### Selecting from crystals of three elements by band gap

Runs with HSE06@PBE in GPAW are used to find a crystal with a band gap of 1.0 eV, within 0.1 eV. There are 10 crystals of three elements to choose from, and they are calculated one at a time. The structures used here come from an earlier relaxation with r2SCAN. The mean atomic mass is known for all candidates. The table lists it.

| candidate | mean atomic mass (u) |
|---|---|
| WGeO4 (Pnna) | 53.4 |
| LuTaO4 (P-4m2) | 70.0 |
| Ga2InP3 (P6_3mc) | 57.9 |
| Cs4TeSe5 (Cm) | 105.4 |
| Cd4Te3S (Cm) | 108.1 |
| Y2MgO4 (I4/mmm) | 38.0 |
| BeSiN2 (P3m1) | 16.3 |
| TaO2F (P4/mmm) | 58.0 |
| Mg4CBr4 (I4/mmm) | 47.6 |
| Si2GeC3 (P6_3mc) | 27.5 |

The choice of candidates is guided by earlier results. For crystals of three elements, those with a higher mean atomic mass mostly have a smaller band gap.

The first run is for Y2MgO4. It gives 4.8 eV. The target is lower than this. A higher mean atomic mass is needed. Cd4Te3S, with 108.1 u, yields 1.0 eV. The result matches the target of 1.0 eV within the tolerance. The search ends with this crystal.